Search over the biaxial strain in the (110) plane for a target strain normal to the plane of TaAgO3 (Fd-3m)

For TaAgO3 (Fd-3m), the biaxial strain in the (110) plane giving a strain normal to the plane of −1.360 % (within 0.200 %) is determined by a series of MACE-MPA-0 runs in MACE. No settings other than -2.4, -1.2, +1.2 and +2.4 % were considered in the runs.

A first run at −2.4 % gives 2.353 %. So far the value is too high. −1.2 % is tried next, since a crystal that is stretched in a plane usually gets thinner across it. It gives 1.066 %. The target is estimated at about +1.1 % by a straight line through the last two points. A run at +1.2 %, the nearest available setting, gives −0.913 %. The direction was correct, though the target was not yet reached. At +2.4 %, further along, −1.715 % is obtained. No available setting gives a value within the tolerance. The target of −1.360 % lies between the results for +1.2 % and +2.4 %, which are neighbours. Of these, +2.4 % is closer, at −1.715 %, and a linear estimate places the target at about +1.9 %.